The question here is at which pressure the density of NbAl2 (I4/mmm) reaches 5.199 g/cm³, within 0.020 g/cm³. I answer it with calculations using r2SCAN in the unnamed plane-wave code. For reference, the settings that can be run are 0, 3, 6 and 9 GPa. Values in between cannot be computed directly.

The first run, at 0 GPa, gives 4.995 g/cm³.

The value so far is too low. Since pressure raises the density, the next run moves to 3 GPa, which gives 5.104 g/cm³.

Linearly, the last two runs point to about 5.6 GPa. The run at 6 GPa, as close as the settings allow, gives 5.207 g/cm³.

This lies within the tolerance of the target, so the search ends here.